## Biaxial strain in the (001) plane and the minimum direct gap of SnPbSeS (Pm)

Target: a minimum direct gap of 0.627 eV for SnPbSeS (Pm), within 0.008 eV. Variable: biaxial strain in the (001) plane. Method: LDA in Elk 10.4.9. The crystal structures were relaxed beforehand with a different method, rev-vdW-DF2. The calculations can be done at -3, -2, -1 and 0 % and at no other setting.

First run: 0 %, giving 0.781 eV. The first run used a setting at one end of the range. Its result was too high. Only settings on one side remain. The next run uses -1 % and gives 0.762 eV. Go further in the same direction. At -3 %, the result is 0.627 eV. This lies within the tolerance. The search ends.